Which of these 11 crystals that contain aluminium reaches an effective electron mass of 0.111 mₑ? A miss of up to 0.020 mₑ is allowed. We compute the effective electron mass of one candidate after another, using WC in Quantum ESPRESSO 7.5. The structures were relaxed beforehand with PBEsol.

We start from known values. Earlier calculations give the minimum direct gap listed here for each candidate.

```
candidate  structure  minimum direct gap (eV)
Al5GaN6         P3m1                      3.4
AlGa2As2P      I-4m2                      1.2
Y3AlO6            R3                      4.7
InAlSb2          R3m                      0.3
LuYAl2O6      P4/mmm                      3.6
Sc5Al2N7        C2/m                      1.2
AlInAs2          R3m                      0.4
AlGa2InO6         R3                      2.8
Al3GaSb4       I-42m                      0.9
Al5Sb3As2      I-4m2                      0.7
YAlO3            R32                      4.3
```

For crystals that contain aluminium, earlier results link minimum direct gap and effective electron mass. Where the minimum direct gap is larger, the effective electron mass is mostly larger too. That steers the search.

We begin with LuYAl2O6. It gives 0.449 mₑ. That is too high. So we pick a crystal with a smaller minimum direct gap: AlInAs2, whose minimum direct gap is 0.4 eV. It gives 0.038 mₑ. Drawing a straight line through the last two results suggests a minimum direct gap of about 1.0 eV. Next is Al3GaSb4, which comes nearest with 0.9 eV. It returns 0.141 mₑ. A straight line through the last two results puts the target at a minimum direct gap of about 0.8 eV. Of the candidates left, Al5Sb3As2 comes nearest, at 0.7 eV, and it gave 0.122 mₑ. The search ends here. This crystal is the one.